Calculations with PBEsol in VASP are made, one candidate after another, to find which of 8 crystals that contain tin reaches a heat capacity at 300 K of 24.30 J/(K·mol of atoms) within 0.30 J/(K·mol of atoms).

Listed below is the mean nearest-neighbour distance of each candidate, as found in earlier calculations.

```
candidate	mean nearest-neighbour distance (Å)
Mg4Cu4SnSb3 (P-43m)	2.663
NaSn (P4/mmm)	3.185
Hf3SnO8 (Immm)	2.071
Mg2TiSnO6 (R3)	1.974
Cu3Sn (Cu3Au type)	2.696
MgSnAs2 (I-42d)	2.616
Na2AgSn (F-43m)	3.044
Mg2Cu2SnSb (P-4m2)	2.663
```

Within crystals that contain tin, earlier calculations show that a higher heat capacity at 300 K mostly accompanies a larger mean nearest-neighbour distance. Candidates are chosen with this in mind.

The first calculation concerns Hf3SnO8, and the result is 19.25 J/(K·mol of atoms). A larger mean nearest-neighbour distance is called for, as the last value was too low. For Cu3Sn, with a mean nearest-neighbour distance of 2.696 Å, the calculation gives 25.34 J/(K·mol of atoms). A straight line through the preceding two results points to a mean nearest-neighbour distance of about 2.589 Å. The candidate nearest this value is MgSnAs2 (2.616 Å), for which 23.36 J/(K·mol of atoms) is obtained. This is too low, so a crystal with a larger mean nearest-neighbour distance is taken next: Mg4Cu4SnSb3, whose mean nearest-neighbour distance is 2.663 Å. It gives 24.36 J/(K·mol of atoms). Since this result is within the tolerance, the crystal in question is the one looked for.